# Selecting among films that contain silicon by minimum direct gap

The task is to find which of 10 films that contain silicon has a minimum direct gap of 1.5 eV, within 0.1 eV. The minimum direct gap is computed with PBEsol in Quantum ESPRESSO 7.5, one candidate at a time. For each candidate we already have the mean nearest-neighbour distance from previous calculations, as listed here:

\begin{tabular}{lrrr}
\hline
candidate & crystal structure & film & mean nearest-neighbour distance (Å) \\
\hline
ZrSiC2(11-20) & P6\_3mc & 6.6 Å & 1.9145 \\
Si5S2O8(001) & – & 9 Å, S at the surface & 1.6622 \\
TiSiGeC(11-20) & P3m1 & 3.6 Å & 1.9936 \\
Si2N2O(010) & Cmc2\_1 & 8.3 Å & 1.6488 \\
SiO2(0001) & P3\_121 & 5.4 Å & 1.5763 \\
CdSiP2(11-20) & R3m & 7.8 Å & 2.2714 \\
La2Si3N4O3(100) & P-42\_1m & 3.9 Å & 1.7982 \\
In2Si2O7(110) & C2/m & 15.6 Å & 1.7228 \\
Al2SiGeO7(010) & Cm & 7.8 Å & 1.7221 \\
SnSiO4(010) & P2\_1/c & 9.1 Å & 1.7875 \\
\hline
\end{tabular}

For films that contain silicon, previous results indicate that the minimum direct gap mostly falls as the mean nearest-neighbour distance rises: a larger mean nearest-neighbour distance tends to mean a smaller minimum direct gap. The choice of candidate follows this trend. Run 1: Si5S2O8(001), giving 2.9 eV. That is above the target, so the next candidate should have a larger mean nearest-neighbour distance: ZrSiC2(11-20), whose mean nearest-neighbour distance is 1.9145 Å. It gives 0.9 eV. The last two results, joined by a straight line, indicate a mean nearest-neighbour distance of about 1.8388 Å. The next candidate is therefore La2Si3N4O3(100), whose mean nearest-neighbour distance of 1.7982 Å is closest, and the calculation gives 2.7 eV. Based on the results so far and the rule used to guide the search, the crystal we want should have a mean nearest-neighbour distance between 1.7982 Å and 1.9145 Å. None of the remaining untried candidates falls in that range. The closest result was that of ZrSiC2(11-20), at 0.9 eV.